At what biaxial strain in the (001) plane does the mean nearest-neighbour distance of ZrHfGe2O8 (I-4) reach 1.8243 Å, within 0.0010 Å? Calculations with PBEsol in GPAW were used to find out. Calculations are available only at the following settings: -3, -2, -1 and 0 %.

The search begins at 0 %, which gives 1.8493 Å. The value so far is too high. Since stretching a crystal usually moves its atoms apart, the next setting to try is −2 %, which gives 1.8321 Å.

From the last two runs, a linear estimate places the target at about −2.9 %. At −3 %, the closest available setting, the result is 1.8236 Å. That is close enough to the target of 1.8243 Å, and the search ends.